Our question concerns MgGa2GeN4 (I-4): which biaxial strain in the (001) plane yields a volume per atom of 12.060 Å³ within 0.010 Å³? We proceed by running PET-OMat-S calculations in UPET 0.3.1. Since calculations could be done at -0.75, 0, +0.75 and +1.5 % only, the question must be answered among these values.

The first run, at 0 %, gives 11.886 Å³. +0.75 % is the next choice: the value is too low, and stretching a crystal usually gives it more volume. It yields 11.979 Å³.

Drawing a straight line through the last two results, we expect the target near +1.40 %. We therefore run at +1.5 %, the closest available setting, and obtain 12.067 Å³. This lies within the tolerance, so 12.060 Å³ counts as reached after three runs in total.

The runs described above are listed below in the order in which they were carried out.

<table>
<tr><th>strain (%)</th><th>volume per atom (Å³)</th></tr>
<tr><td>0</td><td>11.886</td></tr>
<tr><td>0.75</td><td>11.979</td></tr>
<tr><td>1.5</td><td>12.067</td></tr>
</table>